For ZrTiSe4 (P-4m2), the pressure is sought that gives a density of 5.76 g/cm³ to within 0.01 g/cm³. Each setting is evaluated with PBEsol in VASP. Because the runs were restricted to 0, 0.5, 1 and 2 GPa, intermediate settings are not considered here.

The search begins at 2 GPa, where the result is 5.86 g/cm³.

Given that pressure raises the density, and that the present value is too high, the setting 0.5 GPa follows. Its result is 5.76 g/cm³.

That value is acceptable, and the search is complete.